The task is to find the share of C replaced by Si that gives C (diamond) a lattice parameter a of 3.50 Å. The result may differ from the target by 0.09 Å. Each run uses LDA in CP2K. Calculations are available only at 0, 50, 87.5 and 100 %.

We begin with a run at 50 %. This gives 4.32 Å.

This is too high. With one run, the right direction is unknown. The second run uses 100 %. Its result is 5.39 Å.

A straight line through the last two runs reaches the target at about 12 %. The nearest available setting is 0 %. It gives 3.53 Å.

The result falls inside the tolerance. The search is complete.

The runs described above are summarized in the next table. Their order is the order in which they were made.

| share replaced (%) | a (Å) |
|---|---|
| 50 | 4.32 |
| 100 | 5.39 |
| 0 | 3.53 |